MnNiP (P-62m): volume per atom controlled by biaxial strain in the (10-10) plane

We look for the biaxial strain in the (10-10) plane that brings the volume per atom of MnNiP (P-62m) to 11.54 Å³, within 0.02 Å³, using PET-OMat-S calculations in UPET 0.3.1. Runs are possible only at the following settings: 0, +0.8, +1.6 and +2.4 %.

A first run at 0 % yields 11.32 Å³. The result so far is too low. As stretching a crystal usually gives it more volume, the search moves to +0.8 %, which yields 11.43 Å³.

A straight line through the last two runs reaches the target at about +1.60 %. The nearest available setting is +1.6 %, which gives 11.54 Å³. That is within the tolerance. The search stops here, after three runs.